### PtIr5W6 (Pmm2): adjusting pressure to reach a given lattice parameter c

Using VASP at the r2SCAN level, we searched for the pressure giving PtIr5W6 (Pmm2) a lattice parameter c of 4.835 Å, within 0.002 Å. Calculations can only be run at the following settings: 0, 2.5, 5 and 10 GPa.

The first run, at 0 GPa, gives 4.858 Å.

So far the result is too high, and pressure usually shortens the lattice parameters. That points to 5 GPa, which gives 4.834 Å.

This is close enough to 4.835 Å, and the search ends after two runs.

Between the runs, an exact 4.835 Å corresponds to roughly 4.79 GPa.